**Matching a set basal-plane lattice thermal conductivity at 300 K across crystals that contain selenium**

Among 11 crystals that contain selenium, one with a basal-plane lattice thermal conductivity at 300 K of 2.4 W/(m K) is sought. The tolerance is 0.3 W/(m K). Calculations run one by one with UPET and PET-OMat-S. The following table shows the transverse speed of sound for each candidate. The values come from earlier calculations.

```
candidate    structure  transverse speed of sound (km/s)
MgZn2SeS2        I-4m2                             2.652
Cd5HgTe4Se2       P3m1                             1.526
Cd5TeSeS3          R3m                             1.761
Na6SeS2         I4/mmm                             2.632
CdSe          wurtzite                             1.726
MgCdHgSe3         P3m1                             1.652
Zn2BeSeS2         P3m1                             2.931
Al2Se3            R-3c                             2.858
Zn2Cd2Te3Se       P3m1                             1.705
RbBiSe2           R-3m                             1.793
MgCdSeS           P3m1                             2.068
```

For crystals that contain selenium, the transverse speed of sound and the basal-plane lattice thermal conductivity at 300 K tend to rise together. A higher transverse speed of sound usually means a higher basal-plane lattice thermal conductivity at 300 K. The search uses this pattern.

First, MgZn2SeS2 is calculated. It gives 12.4 W/(m K).

The value is too high. The search moves to a lower transverse speed of sound. For Cd5HgTe4Se2, with 1.526 km/s, the result is 1.6 W/(m K).

If the last two results are joined by a straight line, the target corresponds to a transverse speed of sound of roughly 1.609 km/s. Among those not yet calculated, MgCdHgSe3 (1.652 km/s) is nearest, and the result is 2.5 W/(m K).

This is the crystal sought. The search stops after three runs.